The target is a density of 14.07 g/cm³ for Ta5MoC6 (C2/m), with a tolerance of 0.04 g/cm³. We vary the pressure and calculate each setting with PBEsol in VASP. Keep in mind that calculations can be run only at 0, 5, 10 and 20 GPa, so the answer has to be one of these settings.

At 5 GPa, the first calculation gives 13.89 g/cm³. The result so far is too low, and pressure raises the density. On that basis the search continues with 20 GPa, which returns 14.42 g/cm³. Following a straight line through the last two runs leads to roughly 10.1 GPa. The closest available setting, 10 GPa, yields 14.07 g/cm³. This is within the tolerance, so the search ends here.